Tuning the volume per atom of HfPbO3 (R3m) by biaxial strain in the (0001) plane

The biaxial strain in the (0001) plane giving HfPbO3 (R3m) a volume per atom of 15.024 Å³ (within 0.040 Å³) is sought. Each run uses PBE in Quantum ESPRESSO. Runs are available only at -1, 0, +1 and +2 %.

Initial setting 0 %, result 14.749 Å³. Because stretching a crystal usually gives it more volume, a value that is too low calls for a step toward +1 %. Run at +1 %: 14.925 Å³. From a linear fit to the last two runs, target near +1.6 %. Closest setting +2 % gives 15.104 Å³. Result: no setting qualifies. Closest is +2 % with 15.104 Å³. The target of 15.024 Å³ lies between the values for +1 % and +2 %, two neighbouring settings, and interpolating linearly between them places it at about +1.6 %.